Finding the biaxial strain in its plane at which C (single layer) reaches a set mean nearest-neighbour distance

The question is at which biaxial strain in its plane the mean nearest-neighbour distance of C (single layer) comes to 1.459 Å, within 0.004 Å. The runs use rSCAN in GPAW 26.7.0. Runs are possible only at -3, -1.5, 0, +1.5 and +3 %.

The search starts at 0 %. The result is 1.415 Å.

Result so far: too low. From physics, stretching a crystal usually moves its atoms apart. The search therefore continues with +1.5 %, which gives 1.436 Å.

A linear estimate from the last two runs gives about +3.1 %. The run is made at +3 %, the nearest setting. Result: 1.458 Å.

The target 1.459 Å is met within the tolerance. The search ends here.

The table lists all runs in the order in which they were made.

```
strain (%)  mean nearest-neighbour distance (Å)
0                                         1.415
1.5                                       1.436
3                                         1.458
```